Tuning the lattice parameter a of Ti3NbCo12 (Cmmm) through the pressure

The question is at what pressure the lattice parameter a of Ti3NbCo12 (Cmmm) equals 6.984 Å, give or take 0.004 Å. Each run is a PET-OMAD-S calculation in UPET. Calculations can be done at 0, 2.5, 5 and 10 GPa and at no other setting.

The first run, at 0 GPa, gives 7.073 Å. The value so far is too high. Since pressure usually shortens the lattice parameters, the next setting to try is 2.5 GPa. It gives 7.051 Å. A straight line through the last two runs reaches the target at about 10.1 GPa. The nearest available setting is 10 GPa, which gives 6.984 Å. Good enough. The search is finished.